The goal is a band gap of 2.15 eV for AlP (wurtzite), within 0.02 eV. We change the strain along [11-20] under uniaxial stress and calculate the band gap with r2SCAN, using the unnamed code. The crystal structures were relaxed beforehand with another method, PBEsol. Pick the setting from this list: 0, +1, +2 and +3 %. Other values cannot be run.

The first run is at 0 %. It gives 2.29 eV. The first setting was at the edge of the range. Its result is too high. The remaining settings all lie on one side of it. Next comes +1 %, which gives 2.14 eV. This is close enough to 2.15 eV. We stop after two runs. An interpolation between the runs puts exactly 2.15 eV at about +0.93 %.